# Which of the crystals of space group C2/c has the wanted Debye temperature

Here is how I searched 12 crystals of space group C2/c for a Debye temperature of 408 K, within 10 K. The runs used SevenNet-l3i5 in SevenNet, one candidate at a time.

For guidance I used the mean atomic mass, which is known for all of them:

```
candidate  mean atomic mass (u)
In2CuSn2                    106
CdSi2SnO6                    38
PdP2                         56
NiP2                         40
PtP2                         86
Ca2In2O5                     43
LuTiSi2O7                    36
Fe5B2                        43
Sr3Si2P4                     49
YTaS4                        66
Ga2Ge2O7                     36
CsAlS2                       56
```

Earlier results for crystals of space group C2/c show that those with a higher mean atomic mass mostly have a lower Debye temperature. I used that to pick the next candidate. First up was PtP2. The result was 278 K. That falls short. A crystal with a lower mean atomic mass should help, so I ran YTaS4, whose mean atomic mass is 66 u. It gave 281 K. The value was too low, so the next candidate needed a lower mean atomic mass. Ca2In2O5 has 43 u. Its result was 406 K. This one fits, so I stopped here.